Which strain along [11-20] under uniaxial stress brings the volume per atom of GaIn3S6 (R3) to 21.868 Å³, within 0.007 Å³? The answer is sought with PBE in VASP. Calculations are available only at the following settings: -0.75, 0, +0.75 and +1.5 %.

The search begins at 0 %, with a result of 21.817 Å³. The value so far is too low. Since stretching a crystal usually gives it more volume, the next run moves to +1.5 %, which gives 21.919 Å³. A straight line through the last two runs reaches the target at about +0.75 %. The nearest available setting is +0.75 %, which gives 21.866 Å³. The search is complete, since the result now meets the target of 21.868 Å³ within the tolerance. It used three runs.